# Identifying a crystal with a required defect formation energy among magnesium vacancies

Which of 13 magnesium vacancies has a defect formation energy of 5.043 eV within 0.300 eV? To answer this, candidates were calculated one after another using PBEsol as implemented in GPAW 26.7.0. The outward shift of the neighbours of each candidate, as known from earlier calculations, is listed in the table below.

| candidate | crystal structure | defect | mean outward shift of neighbours (Å) |
|---|---|---|---|
| MgZn2BeS4 | R3m | Mg vacancy, cell of 31 atoms | -0.12 |
| MgZn2 | cubic Laves | Mg vacancy, cell of 23 atoms | -0.03 |
| Mg2SiGeO6 | R3 | Mg vacancy (site 1 of 2), cell of 39 atoms | 0.08 |
| MgCu4Sn | F-43m | Mg vacancy, cell of 23 atoms | -0.03 |
| Mg3ZnO4 | Pm-3m | Mg vacancy, cell of 31 atoms | 0.11 |
| MgScB4 | Pmmm | Mg vacancy, cell of 23 atoms | 0.01 |
| CaMg3H8 | Immm | Mg vacancy (site 2 of 2), cell of 23 atoms | -0.15 |
| Li2MgSi | P-43m | Mg vacancy (next to 8 Li, 2 Mg and 4 Si), cell of 31 atoms | -0.24 |
| Li11Mg | P-6m2 | Mg vacancy, cell of 47 atoms | -0.01 |
| MgZn2O3 | R3 | Mg vacancy (site 1 of 2), cell of 23 atoms | 0.20 |
| MgCdF4 | P4/mmm | Mg vacancy, cell of 23 atoms | 0.25 |
| MgIn2 | I4/mmm | Mg vacancy, cell of 26 atoms | -0.05 |
| MgGeN2 | R-3m | Mg vacancy, cell of 27 atoms | 0.07 |

For magnesium vacancies, earlier calculations indicate that the defect formation energy is mostly higher where the outward shift of the neighbours is larger. This relation informed the order in which candidates were examined.

We began with the Mg vacancy in MgZn2, obtaining a defect formation energy of 1.133 eV. Being below the target, this result points to a larger outward shift of the neighbours. The Mg vacancy in Mg3ZnO4, with 0.11 Å, was therefore calculated next and gives 7.620 eV. A straight line through the last two results puts the target at an outward shift of the neighbours of about 0.05 Å. Of the remaining candidates, the Mg vacancy in MgGeN2 comes closest (0.07 Å), and it gives 5.240 eV. Its value matches the target of 5.043 eV within the tolerance, so this is the crystal being looked for.